For HfTi3O8 (Immm), the biaxial strain in the (001) plane is varied until the band gap comes to 2.384 eV, within 0.010 eV. The calculations use r2SCAN in VASP 6.6.1. Runs are possible at 0, +1.2, +2.4 and +3.6 % only.

At +3.6 %, the result is 2.142 eV. The value from the first run, taken at a range limit, is under the target. The search continues on the one open side with +2.4 %, which gives 2.228 eV. A linear estimate from the last two runs puts the target near +0.2 %. The next run is at 0 %, the closest setting available, and gives 2.379 eV. That meets the target of 2.384 eV. Search complete.